We seek the pressure at which the change in volume per atom of Al2B3P2N3 (Cm) comes to −6.90 %, within 0.30 %. Each run is a calculation with PBE in the unnamed code. Calculations can be run only at the settings 5, 10, 15 and 20 GPa.

The first run, at 10 GPa, gives −4.87 %. The result lies above the target. A single run cannot reveal the trend, so the next run is at 5 GPa. The value there is −2.58 %. A linear estimate from the last two runs puts the target near 14.4 GPa. We run at 15 GPa, the closest available setting, and obtain −6.94 %. This lies within the tolerance. The search ends here.